The target was a band gap of 2.87 eV, with a tolerance of 0.10 eV, and the candidates were 9 crystals that contain magnesium. Each run used PBE+D3 in GPAW and covered a single candidate. We took the crystal structures as previously relaxed with LDA. The known mean atomic mass of each candidate is given below.

<table>
<tr><th>candidate</th><th>mean atomic mass (u)</th></tr>
<tr><td>Mg2PbBiBr3 (P4/mmm)</td><td>100.64</td></tr>
<tr><td>Mg2PbSbBr3 (P4/mmm)</td><td>88.18</td></tr>
<tr><td>Mg2PbAsBr3 (P4/mmm)</td><td>81.49</td></tr>
<tr><td>MgZnSe2 (P6_3mc)</td><td>61.91</td></tr>
<tr><td>MgSiO3 (R-3)</td><td>20.08</td></tr>
<tr><td>Mg2Cd2SeS3 (Pmm2)</td><td>56.07</td></tr>
<tr><td>Mg2PbPBr3 (P4/mmm)</td><td>75.21</td></tr>
<tr><td>MgSnO3 (R-3)</td><td>38.20</td></tr>
<tr><td>Mg3SeS2 (P-3m1)</td><td>36.00</td></tr>
</table>

Earlier data on crystals that contain magnesium showed a higher mean atomic mass mostly paired with a smaller band gap. The next candidate was chosen with this in mind.

A first run was made for Mg2PbAsBr3, giving 0.00 eV.

The value lay below the target, so the search moved to a lower mean atomic mass. For MgSnO3, with 38.20 u, the calculation gave 2.92 eV.

This crystal met the target within the tolerance, and the search ended after two runs.